Here's a search through 12 gallium vacancies in crystals that contain phosphorus for a defect formation energy of 3.738 eV (tolerance 0.100 eV). Each defect formation energy is a PBEsol calculation in the unnamed code, done one candidate at a time. For each candidate, the maximum shift of a host atom is already available from earlier calculations:

```
candidate    crystal structure                                                                   defect  max. shift of a host atom (Å)
Al5Ga3AsP7                 R3m                               Ga vacancy (site 2 of 3), cell of 47 atoms                            0.2
Ga6PN5                      Cm                               Ga vacancy (site 2 of 6), cell of 23 atoms                            0.3
AlGaInP3                    C2                               Ga vacancy (site 1 of 2), cell of 35 atoms                            0.7
Mg2VGaP4                   I-4                                             Ga vacancy, cell of 31 atoms                            1.4
GaP                       R-3m                                             Ga vacancy, cell of 27 atoms                            0.5
Al2Ga4P5N                   C2                               Ga vacancy (next to 4 P), cell of 35 atoms                            0.6
Ga5PN4                     R3m                               Ga vacancy (site 2 of 5), cell of 29 atoms                            0.3
Ga2AsP                   P-4m2                                             Ga vacancy, cell of 31 atoms                            0.4
AlGaSbP                    R3m  Ga vacancy, −2.25% biaxial strain in the (0001) plane, cell of 27 atoms                            0.7
Ga3In2P3S3                Pmm2                       Ga vacancy (next to 3 P and 1 S), cell of 32 atoms                            1.4
Ba2GaSnP                P2_1/m                                             Ga vacancy, cell of 29 atoms                            1.9
Ga4In2Sb3P3               Pmm2                               Ga vacancy (next to 4 P), cell of 23 atoms                            0.6
```

For gallium vacancies in crystals that contain phosphorus, earlier results suggest that those with a larger maximum shift of a host atom mostly have a lower defect formation energy. That helps narrow down which candidate to try.

I started with the Ga vacancy in Ga4In2Sb3P3, which gives 3.162 eV. The value falls short, so the search moves to a smaller maximum shift of a host atom. The Ga vacancy in Ga2AsP, with 0.4 Å, comes out at 3.762 eV. This crystal fits 3.738 eV, which means the search is over after two runs.